At which share of Mg replaced by Zn does the lattice parameter b of Mg2SiGeN4 (Pc) reach 6.542 Å, within 0.009 Å? We answered this with calculations using PBE in VASP. The available runs are restricted to 0, 25, 50, 75 and 100 %, and intermediate settings were not computed.

Starting at 0 %, we obtain 6.583 Å. With the first run at an extreme setting giving too high a value, there was only one way to go, and 25 % was run next, giving 6.542 Å. This lies within the tolerance around the target of 6.542 Å, so the search ends after two runs.